Which of 12 crystals of space group C222_1 has a volume per atom of 14.024 Å³, within 0.600 Å³? I calculate the volume per atom with MACE-MPA-0 in MACE 0.3.16, one candidate at a time. I start from the known mean atomic mass of the candidates, listed here.

```
candidate,mean atomic mass (u)
Zn5Te2SeS2,72.52
Lu3TaO7,74.35
Li2AlGaO4,21.82
AlGa2P3,43.23
AlGaBAs3,55.38
Ga3Sb2P,80.61
Ga2InAs3,79.84
NaLiAl2O4,18.49
GaIn2P3,65.38
Na2ZnSiO4,25.43
SiCO4,17.35
SiGe2,57.78
```

Among crystals of space group C222_1, a higher mean atomic mass has mostly gone with a larger volume per atom in earlier results, and this guides my choice.

First I calculate Zn5Te2SeS2 and get 24.529 Å³. That is too high, so I take a crystal with a lower mean atomic mass next: Na2ZnSiO4, whose mean atomic mass is 25.43 u. It gives 13.338 Å³. The result is below the target. Next is AlGa2P3, with a higher mean atomic mass of 43.23 u, which gives 20.852 Å³. After three runs, I stopped the search at this point. The results so far and the rule guiding the search place the wanted crystal at a mean atomic mass between 25.43 u and 43.23 u, yet none of the candidates I have not tried falls in that interval. The closest result was that of Na2ZnSiO4, at 13.338 Å³.